## Searching crystals of space group R-3m for a given volume per atom

Among 13 crystals of space group R-3m, one with a volume per atom of 20.7 Å³, within 0.8 Å³, is wanted. Calculations with LAK in VASP treat one candidate at a time. The table below lists the mean atomic masses of the candidates, which are already known.

| candidate | mean atomic mass (u) |
|---|---|
| LiInSe2 | 69.93 |
| CoPdO2 | 49.34 |
| Cs2Al2SO3 | 49.98 |
| Al4Ni3 | 40.57 |
| Sr2N | 63.08 |
| MgZnSe2 | 61.91 |
| CoNiO2 | 37.41 |
| AlCu | 45.26 |
| ZnPbS2 | 84.17 |
| Hf5C2N3 | 95.85 |
| Sr2TeS | 83.72 |
| NiCu | 61.12 |
| SiGe | 50.36 |

The choice is guided by a trend seen in earlier results for crystals of space group R-3m. In these, the volume per atom is mostly larger where the mean atomic mass is higher.

The search starts with Al4Ni3. The result is 13.2 Å³. The value lies below the target. A higher mean atomic mass is called for, and NiCu, at 61.12 u, gives 11.5 Å³. With NiCu, the search moves away from the target. The mean atomic mass clearly does not account for everything. We proceed nonetheless. The next candidate, Sr2TeS, has a higher mean atomic mass of 83.72 u, since the last result was too low. It gives 33.2 Å³. Through the two latest results we draw a straight line, which meets the target near a mean atomic mass of 70.70 u. We take LiInSe2, with 69.93 u, and obtain 22.6 Å³. The last two results define a straight line. It reaches the target at a mean atomic mass of roughly 67.46 u, so Sr2N, at 63.08 u, is next. Its value is 30.4 Å³. Against the rule of thumb, Sr2N lies further from the target than before. The mean atomic mass is therefore not the only influence. The search goes on. Since the value is too high, the next candidate should have a lower mean atomic mass. For MgZnSe2 (61.91 u), the result is 20.2 Å³. The tolerance is satisfied. The search ends with this crystal.